The target is a density of 4.021 g/cm³ for Si7Ge4Sn3 (Cm), with a tolerance of 0.009 g/cm³. Runs with GFN1-xTB in tblite 0.8.0 are made at different values of the biaxial strain in the (010) plane until it is met. Calculations are available only at 0, +1.2, +2.4 and +3.6 %.

A first run at 0 % gives 4.085 g/cm³. So far the value is too high. The relevant fact is that stretching a crystal usually lowers its density. Accordingly, +2.4 % is tried next. Its result is 3.965 g/cm³. Drawing a straight line through the two latest points places the target near +1.3 %. The run is made at +1.2 %, the nearest available setting, and gives 4.026 g/cm³. The target of 4.021 g/cm³ is thus met within the tolerance. The search ends after three runs.